Here we look for a crystal with a change in volume per atom of -1.485 %, within 0.200 %, among 17 point defects in crystals that contain selenium. One candidate at a time is calculated with r2SCAN using the unnamed plane-wave code. Here is the distance to the site's neighbours of every candidate, taken from earlier calculations:

| candidate | crystal structure | defect | mean distance to neighbours (Å) |
|---|---|---|---|
| K2SeS2 | Cmc2_1 | P-doped, cell of 30 atoms | 2.088 |
| ThGeSe | I4/mmm | 10% Cl | 3.104 |
| InMo3Se3 | P6_3/m | 16.7% Cl | 2.650 |
| InAgSe2 | I-42d | As-doped, cell of 40 atoms | 2.580 |
| ZnCuAgSnSe4 | I-4 | Ge-doped, cell of 32 atoms | 2.425 |
| MgCdSeS | Pmm2 | N-doped, cell of 32 atoms | 2.099 |
| PtSn3SeS7 | R3m | P-doped, cell of 48 atoms | 2.589 |
| Cd2Hg2Te3Se | R3m | In-doped, cell of 32 atoms | 2.840 |
| Mg2ZnCdSe4 | I-42m | As-doped, cell of 32 atoms | 2.566 |
| HfSiSe | P4/nmm | C-doped, −1% biaxial strain in the (001) plane, cell of 48 atoms | 2.332 |
| CaHgGeSe3 | P-6 | In-doped, cell of 36 atoms | 2.499 |
| ScInSe2 | R3m | P-doped, cell of 28 atoms | 2.675 |
| Sn3Pb3Se5S | P3m1 | Sb-doped, cell of 48 atoms | 2.909 |
| Mg2Cd3Se4S | Imm2 | Cl-doped, cell of 30 atoms | 2.769 |
| InCuSe2 | I-42d | Ca-doped, cell of 32 atoms | 2.792 |
| Cd8Se3S5 | P3m1 | I-doped, cell of 48 atoms | 3.029 |
| GaCuSe2 | I-42d | Be-doped, cell of 40 atoms | 2.260 |

Among point defects in crystals that contain selenium, those with a larger distance to the site's neighbours have mostly shown a larger change in volume per atom in earlier results. That rule guides the choice here.

Starting with In-doped Cd2Hg2Te3Se, the calculation yields 0.849 %. That is too high, so next is a crystal with a smaller distance to the site's neighbours: Ge-doped ZnCuAgSnSe4, at 2.425 Å. It gives -1.373 %. This crystal matches the target, which ends the search after two runs.